The question here is at which biaxial strain in the (11-20) plane the maximum zone-centre phonon frequency without LO shift of Zn2TeSe (P3m1) comes within 1 cm⁻¹ of 219 cm⁻¹. I answered it with PBEsol calculations in VASP 6.6.1. My runs can be set up at -1.5, -1, -0.5 and 0 % and nowhere else.

I started at -0.5 %, which gives 216 cm⁻¹. The value is too low. With a single run the direction is not yet clear, so I tried 0 % next, which gives 213 cm⁻¹. Drawing a straight line through the last two points puts the target at about -1.00 %. At -1 %, the closest available setting, the result is 219 cm⁻¹. With this result the search is finished, after three runs in total.

The runs described above are listed below in chronological order.

| strain (%) | max. phonon at Γ, no LO shift (cm⁻¹) |
|---|---|
| -0.5 | 216 |
| 0 | 213 |
| -1 | 219 |